The task is to find the thickness of a film with (10-10) faces that brings the mean nearest-neighbour distance of InP (wurtzite) to 2.5221 Å. A deviation of up to 0.0020 Å is accepted. We use r2SCAN in the unnamed plane-wave code. The calculations can be done at 3.6, 7.1, 10.7 and 14.2 Å only.

First, a run at 10.7 Å. It gives 2.5131 Å. This is too low. One run does not show which way to go. So a second run is made at 7.1 Å. It gives 2.4978 Å. The last step went the wrong way. Going to 14.2 Å instead gives 2.5232 Å. This matches the target within the tolerance, so the search ends after three runs.